Finding a target Debye temperature among crystals of space group Pm-3m

We search among 11 crystals of space group Pm-3m for one with a Debye temperature of 262 K within 10 K, computing one candidate after the other with PBEsol in VASP 6.6.1.

For each candidate, the table gives the volume per atom known from earlier calculations.

```
candidate  volume per atom (Å³)
TiTa3C4                  10.735
CsLi3F4                  16.574
RbNa3Br4                 30.668
CsK3F4                   21.217
ScIn3N4                  12.275
CeRh3B                   14.584
K3SF                     24.960
Rb4I3Br                  46.754
Ba4TeS3                  34.535
Ca3PbO                   22.175
Sn3PbF8                  16.428
```

We let earlier results guide the choice: for crystals of space group Pm-3m, the Debye temperature is mostly lower where the volume per atom is larger.

1. A first calculation for CsLi3F4 yields 322 K.
2. The value lies above the target, so the next candidate has a larger volume per atom: CsK3F4 at 21.217 Å³, giving 259 K.

This meets the target 262 K, so this crystal is the one we look for. The search ends after two runs.